The question for SiH9C3Cl (P2_1/m) is at which pressure its lattice parameter b reaches 7.29 Å, within 0.02 Å. We answer it with HSE06+D3 calculations in VASP. For this study, runs are limited to 0, 0.5, 1 and 1.5 GPa, with nothing in between.

Our first run is at 0 GPa. It comes out at 7.63 Å. So far the result is too high. We know that pressure usually shortens the lattice parameters, so that points to 1 GPa as the next setting. It gives 7.39 Å. A straight line through the last two runs reaches the target at about 1.42 GPa. The nearest available setting is 1.5 GPa, which gives 7.30 Å. Good enough: it is inside the tolerance band around 7.29 Å, so no further runs are needed.